Matching a target change in volume per atom across point defects in crystals that contain palladium

Among 10 point defects in crystals that contain palladium, we look for a change in volume per atom of −0.532 %, within 0.070 %. One candidate at a time, HISS calculations in the unnamed code give the change in volume per atom.

We start from the distance to the site's neighbours of each candidate, which earlier calculations provide. These values appear in the table below.

| candidate | crystal structure | defect | mean distance to neighbours (Å) |
|---|---|---|---|
| PdPt2 | I4/mmm | Ga-doped, cell of 27 atoms | 2.73 |
| Ti3Pd5 | P4/mmm | Hf-doped, cell of 32 atoms | 2.95 |
| In7Pd3 | Im-3m | Pt-doped, cell of 40 atoms | 2.79 |
| CuPd2Sn | P4/mmm | 25% Pb | 2.84 |
| PdTe2 | CdI2 type | Cu-doped, cell of 27 atoms | 2.72 |
| Au2PdSn3 | R-3c | 16.7% Ga | 2.69 |
| BaZnPdSb2 | P4/nmm | Bi-doped, cell of 30 atoms | 2.84 |
| AlPd | P2_13 | Au-doped, cell of 32 atoms | 2.81 |
| AgPd2Sn | P4/mmm | Au-doped, cell of 32 atoms | 2.86 |
| Pd | fcc | V-doped, cell of 27 atoms | 2.69 |

Earlier results for point defects in crystals that contain palladium suggest a rule of thumb. If the distance to the site's neighbours is larger, the change in volume per atom is mostly larger as well, and this steers the search.

We start with Au-doped AlPd, which gives 0.612 %. Since the value is too high, we try Cu-doped PdTe2, which has a smaller distance to the site's neighbours (2.72 Å). It gives −0.548 %. That hits the target: Cu-doped PdTe2 gives −0.548 %, and the search ends after two runs.